Which pressure brings GeSnO4 (C2) to the target minimum direct gap?

The aim is to find the pressure at which GeSnO4 (C2) reaches a minimum direct gap of 1.405 eV, to within 0.008 eV. We use PBEsol+D3(BJ) calculations, run in GPAW. For the structures, we relied on a prior relaxation with r2SCAN. Calculations are only available at the following settings: 0, 2.5, 5 and 7.5 GPa.

Our first run is at 5 GPa and gives 1.426 eV. Too high so far. Since one run gives no direction, we add a run at 0 GPa and get 2.615 eV. The last step went the wrong way, so we go to the other side, to 7.5 GPa. That gives 1.405 eV. This meets the target of 1.405 eV within the tolerance, so no further runs are needed.